# Tuning the entropy at 298 K of ScSb (rock salt) by pressure

The aim was to find the pressure at which ScSb (rock salt) has an entropy at 298 K of 34.9 J/(K·mol of atoms), to within 0.1 J/(K·mol of atoms), using PBEsol calculations in VASP 6.6.1. Calculations are available only at 0, 1.5, 3 and 4.5 GPa, so the answer is limited to these settings.

A first calculation at 3 GPa yields 34.3 J/(K·mol of atoms). Since the value is too low and one run cannot tell which way to go, we checked 1.5 GPa as well and found 34.9 J/(K·mol of atoms). This lies within the tolerance around the target of 34.9 J/(K·mol of atoms), so the search ends after two runs.